**The ionisation energy of films with (11-20) faces that contain sulfur and the selection of a candidate**

Calculations with PBE in VASP were made one candidate at a time to find which of 10 films with (11-20) faces that contain sulfur had an ionisation energy of 5.25 eV, with a tolerance of 0.06 eV. Relaxation of the crystal structures had been carried out earlier, with PBEsol. Earlier calculations had already given the band gap for every candidate. These values are collected below.

<table>
<tr><th>candidate</th><th>crystal structure</th><th>film</th><th>band gap (eV)</th></tr>
<tr><td>SnPbSeS(11-20)</td><td>R3m</td><td>8.4 Å</td><td>0.94</td></tr>
<tr><td>Be3CdSeS3(11-20)</td><td>R3m</td><td>9.0 Å</td><td>1.75</td></tr>
<tr><td>CdHg2S3(11-20)</td><td>P3m1</td><td>4.2 Å</td><td>1.49</td></tr>
<tr><td>Pb5Te2S3(11-20)</td><td>R-3m</td><td>8.6 Å</td><td>1.05</td></tr>
<tr><td>NaBiS2(11-20)</td><td>R-3m</td><td>8.0 Å</td><td>1.85</td></tr>
<tr><td>Na3LiS4(11-20)</td><td>P-6m2</td><td>10.8 Å</td><td>1.17</td></tr>
<tr><td>Cd2SeS(11-20)</td><td>P3m1</td><td>6.3 Å</td><td>1.93</td></tr>
<tr><td>Hg2TeS(11-20)</td><td>R3m</td><td>4.4 Å</td><td>1.29</td></tr>
<tr><td>GaCuSeS(11-20)</td><td>P3m1</td><td>7.7 Å</td><td>0.73</td></tr>
<tr><td>GaInS3(11-20)</td><td>R3c</td><td>12.7 Å</td><td>1.47</td></tr>
</table>

For films with (11-20) faces that contain sulfur, earlier work had found that the ionisation energy tended to be higher when the band gap was larger. This served as a guide in choosing candidates. For GaCuSeS(11-20), the first candidate, the ionisation energy was 5.11 eV. This was too low, so a crystal with a larger band gap was taken next: Pb5Te2S3(11-20), whose band gap was 1.05 eV. It gave 4.58 eV. Contrary to the rule of thumb, Pb5Te2S3(11-20) gave a value further from the target. The band gap was thus not the only factor, and the search continued. Since the result was too low, the search moved to GaInS3(11-20), a crystal with a larger band gap of 1.47 eV. Its value was 6.60 eV. By a linear estimate through the last two results, the target lay at a band gap of about 1.19 eV. Of those not yet calculated, Na3LiS4(11-20), at 1.17 eV, came closest. It gave 4.20 eV. A straight line through the two most recent results met the target at a band gap of about 1.30 eV. Since Hg2TeS(11-20) came nearest with 1.29 eV, it was taken next and gave 5.22 eV. This crystal was therefore the one sought, and the search ended after five runs.